Among 8 films with (110) faces that contain nickel, I searched for one with a net spin moment per atom within 0.06 μB of 1.65 μB, calculating the candidates one at a time with WC in FLEUR. The crystal structures come from an earlier relaxation with PBE.

I start from the densities of states near the Fermi level obtained in earlier calculations, which the table below gives for each candidate.

```
candidate      crystal structure                     film  DOS within 0.2 eV of the Fermi level (states/eV per atom)
NiPdPt2(110)                Pmmm                    8.9 Å                                                       1.73
Ni2Pd7(110)                    –  12 Å, Ni at the surface                                                       1.75
MnFeNi2(110)              P4/mmm                    7.4 Å                                                       0.91
MnNi2(110)                     –   8 Å, Ni at the surface                                                       1.18
MnFeNi(110)                    –   8 Å, Fe at the surface                                                       1.17
FeNi(110)                      –   8 Å, Ni at the surface                                                       1.00
Ni2CuIr(110)                Pmmm                    8.5 Å                                                       1.53
Al2FeNi3(110)                  –  12 Å, Fe at the surface                                                       0.67
```

I relied on a trend seen in earlier results for films with (110) faces that contain nickel: where the density of states near the Fermi level is higher, the net spin moment per atom mostly falls. For the first candidate, MnFeNi2(110), the net spin moment per atom is 1.97 μB. The result lies above the target, so the next candidate was FeNi(110), with a higher density of states near the Fermi level of 1.00 states/eV per atom. Its result is 1.63 μB. I therefore take this crystal as the answer to the search, after two runs in total.